# Candidates among crystals that contain aluminium for a wanted band gap

Here is how I searched 9 crystals that contain aluminium for a band gap of 2.55 eV, within 0.10 eV. The runs used G0W0@PBE in VASP, one candidate at a time. Before these runs, the structures were relaxed with a different method, PBE.

These are the known mean atomic masses of the candidates:

```
candidate	structure	mean atomic mass (u)
AlGaS3	Cc	38.6
ScAlIn2N4	P3m1	44.7
AlGaAg2O4	P-3m1	47.1
AlAuO2	P6_3/mmc	64.0
ScAl3N4	P3m1	22.7
GaAlN2	R-3m	31.2
YAlIn2N4	Cm	50.2
GaAl3As4	P-4m2	56.3
Al2GaInO6	Cm	33.5
```

I chose by mean atomic mass. In earlier results for crystals that contain aluminium, crystals with a higher mean atomic mass mostly have a smaller band gap. The first run was for YAlIn2N4. It gave a band gap of 1.31 eV. Too low. Next was Al2GaInO6, with a lower mean atomic mass of 33.5 u. The result was 3.99 eV. From the last two results, a linear estimate suggests a mean atomic mass of about 42.5 u. So I ran ScAlIn2N4, whose mean atomic mass of 44.7 u is closest. That gave 1.51 eV. Drawing a straight line through the last two points gives a mean atomic mass of roughly 40.0 u. AlGaS3, at 38.6 u, is the nearest one left. It gave 3.45 eV. The search came up empty after four runs. For a target of 2.55 eV, the results and the search rule say the mean atomic mass should lie between 38.6 u and 44.7 u. No untried candidate does. AlGaS3 was the closest, at 3.45 eV.